This search runs through 14 crystals of space group Cc one by one. It stops at a transverse speed of sound of 3.0 km/s, within 0.1 km/s. All calculations use SevenNet-0 in SevenNet 0.13.0.

Earlier calculations supply the volume per atom for each candidate. The table below gives them.

| candidate | volume per atom (Å³) |
|---|---|
| AlInO3 | 15.50 |
| Hf2SiN4 | 11.81 |
| Li2SnTe3 | 32.70 |
| GaCdCuS3 | 21.29 |
| GaIn2P3 | 24.34 |
| Na4GeO3 | 15.61 |
| SiGeSnO6 | 13.14 |
| Hf3Ge3N8 | 14.68 |
| SrCaInPd2 | 24.97 |
| WMoN2 | 10.37 |
| AlGaTeSeS | 28.63 |
| TiSiP2O | 18.62 |
| Al2TeSeS | 28.27 |
| Zr2SiN4 | 12.29 |

Earlier results cover crystals of space group Cc. In these, the transverse speed of sound is mostly lower where the volume per atom is larger. The search uses this as a guide.

GaCdCuS3 is calculated first. It gives 2.2 km/s. This undershoots. The search turns to SiGeSnO6, whose volume per atom is smaller at 13.14 Å³. The result is 3.3 km/s. Linear estimate for the volume per atom: about 15.36 Å³. Nearest remaining candidate: AlInO3, at 15.50 Å³. Result: 3.0 km/s. This is the crystal that was looked for. The search took three runs.